The aim is the biaxial strain in the (0001) plane that brings the density of ThGa2 (P6/mmm) to 9.67 g/cm³ within 0.01 g/cm³. The calculations use LDA in VASP. Calculations are available only at -1.5, -0.75, 0, +0.75 and +1.5 %.

We begin at 0 %, which gives 9.74 g/cm³.

It is known that stretching a crystal usually lowers its density. As the result was too high, the search moved to +0.75 % and obtained 9.67 g/cm³.

This value falls within the tolerance, and no further runs are needed.